To find which of 10 films that contain silicon reaches a surface energy of 2.210 J/m² within 0.080 J/m², the surface energy is calculated for one candidate after another with PBEsol in VASP 6.6.1.

Earlier calculations give the mean nearest-neighbour distance of each candidate:

| candidate | crystal structure | film | mean nearest-neighbour distance (Å) |
|---|---|---|---|
| Cu2SiSeS2(010) | Imm2 | 22.0 Å | 2.19 |
| HfTiSi2(11-20) | R-3m | 3.8 Å | 2.51 |
| NbSiAs(100) | P4/nmm | 6.9 Å | 2.56 |
| Si3C(11-20) | P3m1 | 10.1 Å | 2.00 |
| ZrTiSi4(110) | C2/m | 7.0 Å | 2.47 |
| TaSi2(0001) | P6_422 | 8.7 Å | 2.58 |
| NiSi(100) | Pnma | 7.7 Å | 2.26 |
| SnSiO4(110) | C222_1 | 10.2 Å | 1.70 |
| BSi2As(110) | I-42d | 7.2 Å | 2.04 |
| Si4SnC(100) | Imm2 | 3.6 Å | 2.09 |

In earlier results for films that contain silicon, the surface energy is mostly higher when the mean nearest-neighbour distance is larger. This is used to choose the next candidate.

First calculated: Si3C(11-20), at 0.636 J/m².

The value is below the target, so HfTiSi2(11-20) comes next. Its mean nearest-neighbour distance, 2.51 Å, is larger, and its result is 2.171 J/m².

This is the crystal that was looked for, after two runs.